Tuning the density of Pt7Ir (Cmmm) by biaxial strain in the (001) plane

At which biaxial strain in the (001) plane does the density of Pt7Ir (Cmmm) reach 21.069 g/cm³, within 0.009 g/cm³? Calculations with PET-OMat-S in UPET answer this. Calculations can be done at -1.5, -1, -0.5 and 0 % and at no other setting.

The search begins at 0 %, with a result of 20.887 g/cm³. It is known that stretching a crystal usually lowers its density. With the current value too low, the search continues at −1 %, which yields 21.005 g/cm³. The last two runs, joined by a straight line, point to about −1.54 %. At −1.5 %, the nearest setting available, the result is 21.072 g/cm³. The result lies close enough to 21.069 g/cm³, so the search stops after three runs.